The task: find one of 12 cadmium-doped crystals whose substitution energy is 2.454 eV, within 0.100 eV. We calculate candidates one by one with SevenNet-l3i5 in SevenNet.

Earlier work gives us the distance to the site's neighbours for all candidates. The table collects them.

| candidate | crystal structure | defect | mean distance to neighbours (Å) |
|---|---|---|---|
| LuAl2GaO6 | R3 | Cd-doped, cell of 40 atoms | 2.2991 |
| KLiTe | P4/nmm | Cd-doped, +1.5% biaxial strain in the (001) plane, cell of 24 atoms | 2.9097 |
| Zn6SeS5 | P3m1 | Cd-doped, cell of 36 atoms | 2.5352 |
| InAlN2 | P3m1 | Cd-doped, cell of 32 atoms | 2.2439 |
| In2Bi2Sb2Te9 | – | Cd-doped, sheet, cell of 30 atoms | 3.1018 |
| Al4CuPt | P4/mmm | Cd-doped, cell of 24 atoms | 2.7707 |
| Ga2In2Sb3As | Cm | Cd-doped, cell of 32 atoms | 2.7967 |
| Al13Os4 | C2/m | Cd-doped, cell of 34 atoms | 2.8429 |
| Al4Ga3P7 | R3m | Cd-doped, cell of 42 atoms | 2.5508 |
| GaTlTe2 | I4/mcm | Cd-doped, cell of 32 atoms | 2.8692 |
| AlGaInP3 | P3m1 | Cd-doped, +1% biaxial strain in the (0001) plane, cell of 24 atoms | 2.5092 |
| Al3Ga2InN6 | P3m1 | Cd-doped, cell of 36 atoms | 2.2275 |

Among cadmium-doped crystals, a larger distance to the site's neighbours mostly goes with a lower substitution energy, as earlier results show. This guides our next pick.

The first candidate is Cd-doped LuAl2GaO6. Its substitution energy comes out as 2.886 eV. This is too high. So we pick a crystal with a larger distance to the site's neighbours: Cd-doped Zn6SeS5, with 2.5352 Å. It gives 0.417 eV. The result lies below the target. The next candidate needs a smaller distance to the site's neighbours. We take Cd-doped AlGaInP3 (2.5092 Å) and get 0.567 eV. The search ends here without a match. The results so far and the search rule place the wanted distance to the site's neighbours between 2.2991 Å and 2.5092 Å. No untried candidate falls in that range. The closest result is that of Cd-doped LuAl2GaO6, with 2.886 eV.